## Finding the biaxial strain in the (0001) plane that gives ZnS (R3m) a target volume per atom

At which biaxial strain in the (0001) plane does the volume per atom of ZnS (R3m) reach 19.918 Å³, within 0.010 Å³? You answer this with Stillinger-Weber calculations in LAMMPS 22 Jul 2025. You can run the calculation only at 0, +0.5, +1 and +1.5 %.

The first run, at 0 %, gives 19.748 Å³. The current value is too low. From physics we know that stretching a crystal usually gives it more volume, so +0.5 % is the sensible next choice. It yields 19.836 Å³. A straight line through the two latest points meets the target at roughly +0.97 %. At +1 %, the nearest setting, the result is 19.924 Å³. That meets the target within the tolerance. The search ends here, after three runs.